# Exercise: screening crystals that contain indium for a target Young's modulus

The task is to find, among 9 crystals that contain indium, a crystal with a Young's modulus of 138.7 GPa, within 2.0 GPa. The Young's modulus is computed for one candidate after another, using MACE-MPA-0 in MACE.

We already know the formation energy for every candidate from earlier calculations. They are collected in the following table.

| candidate | structure | formation energy (eV/atom) |
|---|---|---|
| GaIn2As3 | Cm | −0.264 |
| AlIn2Sb2P | I-4m2 | −0.154 |
| AlIn2Sb3 | P3m1 | −0.120 |
| MgInPO5 | P2_1/c | −2.357 |
| Zr2InCoAu | Cmmm | −0.493 |
| Y2AlInN4 | P-4m2 | −0.998 |
| AlIn2TlSbAs3 | Cm | −0.153 |
| AlGa4InP6 | R3 | −0.414 |
| Al2GaIn2As2P3 | Pm | −0.375 |

Earlier results for crystals that contain indium show a trend. Those with a higher formation energy mostly have a lower Young's modulus. We use this to guide the choice.

The search begins with AlGa4InP6, which gives 103.8 GPa. The result falls short of the target. The next candidate should have a lower formation energy. We take Y2AlInN4, whose formation energy is −0.998 eV/atom, and obtain 139.9 GPa. The result agrees with the target 138.7 GPa within the tolerance. The search ends with this crystal after two runs.